# Matching a target maximum zone-centre phonon frequency without LO shift within crystals of space group Pm-3m

We screened 12 crystals of space group Pm-3m for a maximum zone-centre phonon frequency without LO shift of 605 cm⁻¹, within 10 cm⁻¹, by calculating one candidate at a time with PBEsol in VASP 6.6.1.

The following table lists the candidates together with their bulk modulus, taken from earlier calculations.

| candidate | bulk modulus (GPa) |
|---|---|
| Sc3InN4 | 204 |
| Ti3PbB | 133 |
| Sc3TlB | 82 |
| Ti4BN3 | 269 |
| Sc3AlPb | 50 |
| ScRh3B | 219 |
| Sc3AlN | 117 |
| Sc3GeSn | 67 |
| Fe3GeC | 275 |
| Rb3AuO | 18 |
| Ca3SiO | 65 |
| CaB6 | 153 |

Previous results on crystals of space group Pm-3m showed the bulk modulus and the maximum zone-centre phonon frequency without LO shift mostly rising together, those with a higher bulk modulus having a higher maximum zone-centre phonon frequency without LO shift. This guided the search.

We began with Sc3AlPb, which gave 443 cm⁻¹.

As the result was too low, Sc3AlN followed, with a higher bulk modulus of 117 GPa. It gave 516 cm⁻¹.

A straight line through the last two results placed the target at a bulk modulus of about 199 GPa. Of the remaining candidates, Sc3InN4 came closest, with 204 GPa, and gave 532 cm⁻¹.

This result was too low, so a crystal with a higher bulk modulus was taken next: ScRh3B, with 219 GPa, gave 606 cm⁻¹.

The result met the target of 605 cm⁻¹ within the tolerance, and this crystal was taken as the one sought.